The task is to find, among 12 lanthanum vacancies, a crystal whose defect formation energy is 12.10 eV within 0.40 eV. We use SevenNet-l3i5 in SevenNet 0.13.0 and calculate one candidate after the other.

From earlier calculations we already know the outward shift of the neighbours of every candidate. Here they are:

| candidate | crystal structure | defect | mean outward shift of neighbours (Å) |
|---|---|---|---|
| LaTaO4 | C2/c | La vacancy, cell of 23 atoms | 0.24 |
| LaPb3 | P4/mmm | La vacancy, +1% biaxial strain in the (001) plane, cell of 31 atoms | -0.12 |
| LaBr3 | P6_3/m | La vacancy, cell of 23 atoms | 0.12 |
| La3YO6 | P3m1 | La vacancy (site 1 of 3), cell of 29 atoms | 0.38 |
| LaSi | Pnma | La vacancy, cell of 31 atoms | 0.07 |
| La2Al2I | P6_3/mmc | La vacancy, cell of 29 atoms | 0.02 |
| La3Al11 | Immm | La vacancy (site 2 of 2), cell of 27 atoms | -0.04 |
| La2CuO4 | Cmce | La vacancy, cell of 27 atoms | 0.27 |
| La4InGe4Sn | P4/m | La vacancy, cell of 29 atoms | 0.03 |
| LaNi2Ge2 | I4/mmm | La vacancy, cell of 24 atoms | 0.01 |
| La5YO9 | P3m1 | La vacancy (site 4 of 5), cell of 44 atoms | 0.41 |
| LaAlO3 | R-3c | La vacancy, cell of 39 atoms | 0.10 |

We pick candidates with one trend in mind. In earlier results for lanthanum vacancies, a larger outward shift of the neighbours mostly came with a higher defect formation energy.

Our first run is for the La vacancy in La2Al2I, which gives 1.97 eV.

We need a higher result, which points to a larger outward shift of the neighbours. The La vacancy in La3YO6, with 0.38 Å, gives 12.10 eV.

The result is within the tolerance, and this crystal is the one the search was after.